### Adjusting the transverse strain of Ga2In3Sb3As2 (Cm) by varying the strain along [100] under uniaxial stress

The question is at which strain along [100] under uniaxial stress the transverse strain of Ga2In3Sb3As2 (Cm) reaches 0.436 %, within 0.040 %. Calculations with SevenNet-l3i5 in SevenNet provide the answer. Calculations are available only at -1.5, -0.75, +0.75 and +1.5 %, so the search is confined to these settings.

At +1.5 %, the initial run yields -0.433 %. Because a crystal that is stretched in one direction usually shrinks across it, a result that is too low points to the side of the range where +0.75 % lies, and the run at that setting gave -0.217 %. A straight line through the last two results reaches the target at about -1.52 %. The nearest available setting is -1.5 %, which gives 0.455 %. This lies within the tolerance, and the search ended there.